We determine the biaxial strain in the (111) plane at which the Fermi velocity of Mo (bcc) reaches 8.03 ×10⁵ m/s within 0.01 ×10⁵ m/s, using TPSS calculations in Quantum ESPRESSO. The calculations used structures relaxed at the r2SCAN level. Calculations are available only at the following settings: -2.25, -1.5, -0.75 and 0 %.

The first run, at 0 %, gives 7.97 ×10⁵ m/s.

An extreme setting was tried first. Its result was too low, which leaves only the settings on one side of it. Of these, −1.5 % is run next and gives 8.08 ×10⁵ m/s.

A straight line through the last two runs reaches the target at about −0.82 %. The nearest available setting, −0.75 %, gives 8.03 ×10⁵ m/s.

This lies within the tolerance, and the search ends.